This search looks for the shear strain between [001] and [100] at which the band gap of GaAuGeSe4 (I-4) equals 0.51 eV, with a tolerance of 0.01 eV. The calculations are done with PBE in the unnamed plane-wave code. Runs can be performed at 0, +2.25, +4.5 and +6.75 % and at no other settings.

At +2.25 %, the starting point, the result is 0.55 eV. The value is above the target, but the direction of change is not yet known. At +6.75 %, a second run gives 0.46 eV.

A straight line through the last two runs reaches the target at about +4.3 %. The nearest available setting is +4.5 %, which gives 0.51 eV. This meets the tolerance. The search is complete.